# Searching among crystals that contain magnesium for a target density

Which of 14 crystals that contain magnesium has a density of 3.798 g/cm³, within 0.100 g/cm³? To answer this, the density was calculated one candidate at a time using LAK in VASP. The following table gives the mean atomic mass of each candidate, which was known before the search.

```
candidate             structure  mean atomic mass (u)
RbMgF3         cubic perovskite                    33
MgPb3S4                   Pm-3m                    97
LiMg                  CsCl type                    16
MgGeP2                    I-42d                    40
MgZn3S4                    Pmm2                    44
MgBe2P2                   P-3m1                    21
Mg2TeS                       Cm                    52
Mg2TiSnO6                  Pmm2                    31
Mg3Cd3SeS5                 P31m                    54
MgAgF3         cubic perovskite                    38
MgO2                       Pa-3                    19
Cs2MgCdBr6                P-3m1                    88
MgSc                  CsCl type                    35
Sr4MgCdSi4O14               P-4                    34
```

Since earlier results for crystals that contain magnesium show that a higher mean atomic mass generally comes with a higher density, this was used as a guide in the search.

1. The first candidate is MgAgF3, whose density comes out as 5.242 g/cm³.
2. The result is too high, which points to a lower mean atomic mass. The next candidate is therefore LiMg, with a mean atomic mass of 16 u, and it gives 1.295 g/cm³.
3. The last two results give a straight line that reaches the target at a mean atomic mass of roughly 30 u, and Mg2TiSnO6, whose mean atomic mass of 31 u is nearest among those left, gives 3.849 g/cm³.

This value is sufficiently close to the target, so this crystal is the one the search was aiming for.